For TaW3Mo3 (Cm), a density of 14.764 g/cm³ is targeted, with a tolerance of 0.010 g/cm³. The biaxial strain in the (001) plane is varied, and each setting is calculated with SevenNet-0 in SevenNet. The available runs cover the settings -0.5, 0, +0.5 and +1 %. No other setting can be run.

Starting at 0 %, the calculation returns 14.790 g/cm³. The value obtained so far was too high. It is known that stretching a crystal usually lowers its density. The next run therefore used +0.5 %, on the side this points to. It gave 14.742 g/cm³. The target of 14.764 g/cm³ is not reached within the tolerance by any available setting. It lies between the results for 0 % and +0.5 %, which are neighbours in the range. The result for +0.5 % is nearer, at 14.742 g/cm³. A linear estimate puts the target at about +0.27 %.